We look for the pressure at which SiGe7 (Cm) has a lattice parameter a of 14.961 Å (to within 0.010 Å), using PBE in GPAW. Runs can be performed at 0, 1, 2 and 4 GPa, but not at any intermediate setting.

At 0 GPa, the first result is 15.030 Å. Given that pressure usually shortens the lattice parameters, we step from a result that is too high to 1 GPa. There we find 14.955 Å. This matches the target of 14.961 Å within the tolerance, so the search ends.